At which pressure does the lattice parameter c of MgZnO2 (Cm) come to 5.542 Å, to within 0.004 Å? This question is addressed through PBEsol calculations carried out in VASP 6.6.1. The runs are restricted to 0, 2, 4 and 6 GPa, and no other settings are available.

The initial run was made at 0 GPa and produced 5.613 Å. It is established that pressure usually shortens the lattice parameters. Given that the value so far is too high, the next setting to examine is 2 GPa, and its result is 5.587 Å. A straight line through the last two runs reaches the target at about 5.5 GPa. The nearest available setting is 6 GPa, which gave 5.542 Å. The target of 5.542 Å is thus reached at 6 GPa, where the value is 5.542 Å.